Here are 12 crystals that contain germanium. We want one whose effective hole mass comes to 1.448 mₑ, within 0.050 mₑ. Candidates are calculated one after another with vdW-DF-C09 in SIESTA 5.4.2.

Earlier calculations already give the minimum direct gap of each candidate. The table below lists them.

```
candidate           minimum direct gap (eV)
ScGe2SbSe5 (P3m1)                     0.705
Ge2N2O (Cmc2_1)                       2.759
ZnAg2GeTe2Se2 (P1)                    0.405
Ge2As2Te4S (R3m)                      0.521
Mg2GeO4 (spinel)                      2.893
Ge2Bi2Te4S (R3m)                      0.758
Si3GeO8 (C2/m)                        3.377
ScGe2SbTe5 (P3m1)                     0.351
Li2ZnGeTe2Se2 (P1)                    1.314
Zr2SiGeO8 (C2/m)                      1.103
GeBi2Te2Se2 (R3m)                     0.538
Ge4Se3S (Pm)                          0.924
```

In earlier results for crystals that contain germanium, those with a larger minimum direct gap mostly had a larger effective hole mass. This rule shapes which candidate comes next.

First up is Ge2Bi2Te4S, with a result of 0.731 mₑ.

The result is too low. The next pick is Ge2N2O, with a larger minimum direct gap of 2.759 eV. It returns 1.473 mₑ.

That makes this crystal the answer. It took two runs to find it.